Which of 13 films with (100) faces that contain tungsten has a surface energy of 3.4 J/m², within 0.1 J/m²? We calculate the surface energy with PET-MAD-S 1.6 in UPET, one candidate at a time.

The table below collects the mean nearest-neighbour distance of the candidates, taken from earlier calculations.

```
candidate       crystal structure    film  mean nearest-neighbour distance (Å)
TiWO5(100)                 Pmn2_1   5.7 Å                               1.7729
NbW2Si6(100)                 C2/m  12.0 Å                               2.5563
Ti2WSi6(100)                 C2/m   8.1 Å                               2.4775
HfWO4(100)                 Pmn2_1   4.6 Å                               1.9224
W2MoSi6(100)                 C2/m   5.9 Å                               2.4292
TaWSi4(100)                  C2/m  16.0 Å                               2.5717
NbWO4(100)                   Cmmm  10.4 Å                               1.9567
Nb2RuWN3(100)                Imm2  10.5 Å                               2.0928
Nb2W2Mo(100)                 C2/m  19.7 Å                               2.6843
NbWSi2Ge2(100)               C2/m   4.1 Å                               2.5294
TaWN2(100)                   Imm2   5.8 Å                               2.0919
WP2(100)                     C2/m  11.1 Å                               2.4105
NbW(100)                     Cmmm   6.4 Å                               2.6582
```

Among films with (100) faces that contain tungsten, earlier results suggest that the surface energy is mostly higher when the mean nearest-neighbour distance is larger. The search makes use of this trend.

We begin with W2MoSi6(100). Its surface energy comes out as 2.6 J/m².

The value falls short of the target, so we go to a larger mean nearest-neighbour distance. For Nb2W2Mo(100) (mean nearest-neighbour distance 2.6843 Å), the result is 3.4 J/m².

With a result this close to 3.4 J/m², this crystal is the answer, found after two runs.